To find which of 8 crystals of three elements reaches a minimum direct gap of 2.482 eV within 0.100 eV, the candidates are calculated one after another with the unnamed code at the r2SCAN0 level.

Previous calculations have established the volume per atom for each candidate, and the table that follows gathers these results.

| candidate | volume per atom (Å³) |
|---|---|
| GePb4Te5 (R-3m) | 32.77 |
| HfSiO4 (I4_1/amd) | 10.64 |
| GeSn4Te5 (R-3m) | 30.84 |
| TiSnO4 (I4_1md) | 10.99 |
| HfSnO4 (I4_1md) | 12.14 |
| Cs2Ge2O3 (R-3m) | 23.29 |
| Cs2Sn2O3 (R-3m) | 25.74 |
| Cs2Pb2O3 (R-3m) | 26.77 |

Since earlier results for crystals of three elements show that those with a larger volume per atom mostly have a smaller minimum direct gap, the volume per atom of each candidate offered a guide to where its minimum direct gap would lie.

Calculated first, TiSnO4 has a minimum direct gap of 4.625 eV.

As the result exceeds the target, the search turns to a crystal with a larger volume per atom, namely Cs2Ge2O3 (23.29 Å³), and obtains 2.786 eV.

On a linear estimate from the two latest results, the target corresponds to a volume per atom of roughly 25.32 Å³, so Cs2Sn2O3 (25.74 Å³), the closest of those left, is calculated next and yields 2.478 eV.

This crystal is therefore the one that was sought, and the search ended there.